### Finding the strain along [11-20] under uniaxial stress that gives AlGaIn2O6 (P-6m2) its wanted band gap

The task: find the strain along [11-20] under uniaxial stress that gives AlGaIn2O6 (P-6m2) a band gap of 1.987 eV, within 0.007 eV. We use LDA in CP2K 2026.2. The available runs use -3, -1.5, 0, +1.5 and +3 %, and nothing lies in between.

We start at 0 % and obtain 1.948 eV. The value is too low, but one run cannot tell us the direction. So we try +1.5 % and obtain 1.903 eV.

The last two runs, joined by a straight line, point to about −1.3 %. At −1.5 %, the nearest available setting, we find 1.968 eV. A straight line through the last two runs reaches the target at about −2.4 %. The nearest available setting is −3 %, and it gives 1.985 eV. The search ends here, since the result matches 1.987 eV within the tolerance.